Calculations with rVV10 in the unnamed plane-wave code are used to find the share of S replaced by Te at which the density of WS2 (P6_3/mmc) matches 9.1 g/cm³, with a tolerance of 0.1 g/cm³. Runs were possible at 0, 37.5, 62.5, 75 and 100 % only, and the discussion below is confined to these settings.

Beginning at 62.5 %, the first run returns 8.6 g/cm³. The result is too low. Since one run alone does not indicate the direction in which to proceed, a further calculation follows at 0 %, which yields 7.4 g/cm³. From the last two runs, a linear estimate gives about 89 %. Of the available settings, 100 % lies closest, and it yields 9.1 g/cm³. This is sufficiently close to the target value of 9.1 g/cm³, and the search ends here.